The target was a minimum direct gap of 1.31 eV, within 0.06 eV, among 11 crystals of space group C2. Each candidate was calculated separately with PBEsol in FLEUR MaX-R8.1. Structural relaxation had been carried out earlier with a different method, r2SCAN. The mean atomic mass was already known for every candidate, as listed below.

```
candidate,mean atomic mass (u)
Al2Cu2TeS3,50.6
ScIn3Bi2N6,74.3
Sc2In2N3F3,41.9
Sc2In2P3F3,46.9
Sc3Al2InN6,32.3
Al3GaOs2,88.5
Sc3Ga2InN6,39.4
Y2ScIn3N6,54.3
In7As2P5,79.2
Sc2In2As3F3,60.1
GaIn3Te2Se2,103.4
```

Since earlier results for crystals of space group C2 had mostly paired a higher mean atomic mass with a smaller minimum direct gap, this relation was used to pick the next candidate.

1. First, GaIn3Te2Se2 was calculated, giving 0.24 eV.
2. This was too low, so a crystal with a lower mean atomic mass came next: Sc2In2As3F3, with 60.1 u. It gave 0.30 eV.
3. Since the value was below the target, the search moved to a lower mean atomic mass with Sc3Al2InN6, at 32.3 u, which gave 1.67 eV.
4. The linear estimate from the last two results pointed to a mean atomic mass of about 39.6 u, and Sc3Ga2InN6, whose mean atomic mass was 39.4 u, came closest of the remaining crystals. It gave 1.69 eV.
5. The result for Sc3Ga2InN6 moved away from the target, against the rule of thumb, so the mean atomic mass was not all that counted. The search went on. Since the value was above the target, the search moved to a higher mean atomic mass with Y2ScIn3N6, at 54.3 u, which gave 1.28 eV.

This was the crystal that had been looked for, and the search ended.